## Finding a match for a given change in volume per atom in point defects in crystals that contain antimony

Which of these 9 point defects in crystals that contain antimony has a change in volume per atom of 0.31 %, within 0.06 %? We calculate the change in volume per atom one candidate at a time, using r2SCAN in the unnamed plane-wave code. Earlier calculations give the distance to the site's neighbours of each candidate:

| candidate | crystal structure | defect | mean distance to neighbours (Å) |
|---|---|---|---|
| GaInSb2 | R3m | Pb-doped, cell of 32 atoms | 2.93 |
| EuZn2Sb2 | P-3m1 | In-doped, −2% biaxial strain in the (0001) plane, cell of 30 atoms | 2.82 |
| AlSb | zinc blende | Ge-doped, cell of 54 atoms | 2.73 |
| InSb | zinc blende | Mo-doped, cell of 32 atoms | 2.66 |
| AlGaInSb3 | Cm | Se-doped, cell of 36 atoms | 2.70 |
| CdSbO3 | R3 | In-doped, cell of 40 atoms | 2.18 |
| ZnSnSb2 | I-42d | Ge-doped, cell of 40 atoms | 2.68 |
| Ga6Sb3As2P | Cm | Si-doped, cell of 24 atoms | 2.40 |
| Na2BiSbO4 | C2 | N-doped, cell of 32 atoms | 2.24 |

Guide for the choice: among point defects in crystals that contain antimony, a larger distance to the site's neighbours has mostly come with a larger change in volume per atom in earlier results.

1. We start with Si-doped Ga6Sb3As2P. Result: -2.78 %.
2. Too low. Next is a crystal with a larger distance to the site's neighbours: Pb-doped GaInSb2, at 2.93 Å. It gives 1.32 %.
3. The last two results, on a straight line, point to a distance to the site's neighbours of about 2.80 Å. In-doped EuZn2Sb2 (2.82 Å) is nearest and gives 0.60 %.
4. A straight line through the last two results puts the target at a distance to the site's neighbours of about 2.78 Å. Of those left, Ge-doped AlSb comes nearest (2.73 Å). It gives 0.30 %.

This is the crystal in question, and the search is done.